The aim is to find the strain along [001] under uniaxial stress that brings the uniaxial stress of Ba2TaBiO6 (Fm-3m) to -3.7 GPa, to within 0.3 GPa. Each run is a calculation with PBE in VASP. Calculations are available only at -1.5, -0.75, +0.75 and +1.5 %.

The search begins at -0.75 %, which gives -1.7 GPa.

So far the value is too high. It is known that more stretching needs more tensile stress, and this points to -1.5 % as the next setting. The calculation there gives -3.6 GPa. The result is within the tolerance, and with that the search is complete after two runs.